This search looks for the pressure at which the change in volume per atom of SrO (rock salt) comes to -3.789 %, within 0.200 %. Each run uses PBEsol in GPAW 26.7.0. Only the values 2, 4, 6 and 8 GPa can be sampled in the calculations.

The first run, at 6 GPa, gives -5.481 %. Too low so far. To find the direction, a second run is made at 2 GPa, giving -2.021 %.

The last two runs, joined by a straight line, point to about 4.0 GPa. At 4 GPa, the nearest available setting, the result is -3.833 %. This meets the target of -3.789 % within the tolerance. The search ends.